### Searching crystals of space group Immm for a chosen formation energy

The task is to find which of 10 crystals of space group Immm has a formation energy of −0.525 eV/atom, within 0.100 eV/atom. The formation energy is calculated for one candidate at a time with r2SCAN in GPAW 26.7.0. Each candidate's mean atomic mass is known in advance. The values are:

| candidate | mean atomic mass (u) |
|---|---|
| HgPb2Se3 | 141.98 |
| Ta2Nb3P5 | 79.55 |
| ReW3 | 184.43 |
| ZrHf2O6 | 60.47 |
| Ba3Al2Sn2 | 100.48 |
| AlW3 | 144.63 |
| HfNb3O8 | 48.77 |
| CuAu3Sn2 | 148.65 |
| ZrHf4N5 | 87.52 |
| Zr4HfN5 | 61.34 |

Earlier results for crystals of space group Immm show that those with a higher mean atomic mass mostly have a higher formation energy. This guides which candidate to try next.

We start with AlW3, which gives 0.029 eV/atom. The result is above the target. We move to a crystal with a lower mean atomic mass, HgPb2Se3 at 141.98 u, and obtain −0.480 eV/atom. Since this matches −0.525 eV/atom within the tolerance, the search ends with this crystal.